The task is to identify which of 8 crystals that contain vanadium has a Fermi velocity of 3.16 ×10⁵ m/s, within 0.06 ×10⁵ m/s. The Fermi velocity is calculated with TPSS in VASP, one candidate at a time. Structural relaxation was carried out beforehand with a different method, r2SCAN. The candidates are listed below together with their mean atomic mass, which is known beforehand.

\begin{tabular}{lrr}
\hline
candidate & structure & mean atomic mass (u) \\
\hline
ZrVCN & R3m & 42.0 \\
HfVN2 & R-3m & 64.4 \\
TiVN2 & R-3m & 31.7 \\
TaVC & P3m1 & 81.3 \\
TiVC2 & R-3m & 30.7 \\
ZrVN2 & R-3m & 42.5 \\
NbVCN & Pmm2 & 42.5 \\
HfVSi2 & R-3m & 71.4 \\
\hline
\end{tabular}

For crystals that contain vanadium, earlier results indicate that the Fermi velocity is mostly lower where the mean atomic mass is higher. This trend is used to choose the next candidate. Starting with HfVN2, one obtains a Fermi velocity of 4.30 ×10⁵ m/s. The value is above the target. A higher mean atomic mass is therefore sought, and TaVC (81.3 u) is calculated next, giving 2.69 ×10⁵ m/s. A linear estimate from the last two results places the target near a mean atomic mass of 76.4 u. The nearest remaining candidate is HfVSi2, with 71.4 u, which yields 2.72 ×10⁵ m/s. The screening stops here without a result. Taken together, the computed values and the selection rule indicate a mean atomic mass between 64.4 u and 71.4 u for the wanted crystal, and none of the candidates still untried lies in that range. The value closest to the target of 3.16 ×10⁵ m/s was 2.72 ×10⁵ m/s, obtained for HfVSi2.